### Reaching a target minimum direct gap in InAuCl4 (C2/m) by varying the pressure

The task is to find the pressure that brings the minimum direct gap of InAuCl4 (C2/m) to 1.207 eV, within 0.007 eV. Each run is a PBE+D3(BJ) calculation in SIESTA 5.4.2. Runs are available only at 0, 0.5, 1 and 2 GPa.

We begin at 1 GPa. The result is 1.140 eV. The value lies below the target. One point does not fix the direction. So we try 0.5 GPa next, which gives 1.103 eV. Fitting a straight line to the last two runs gives about 1.91 GPa. So the next run is at 2 GPa. It gives 1.209 eV. This meets the target within the tolerance. The search took three runs.